To find the share of Si replaced by Ge at which Si (Ia-3) attains a volume per atom of 20.60 Å³, within 0.10 Å³, we performed a series of Tersoff calculations with LAMMPS. Since runs are possible only at 0, 37.5, 50, 87.5 and 100 %, the answer is restricted to these values.

An initial calculation at 37.5 % yields 19.27 Å³. With the value below the target and only one run available, we probed the dependence with a calculation at 87.5 %, which gives 20.62 Å³. This value lies within the tolerance, so the search was complete after two runs.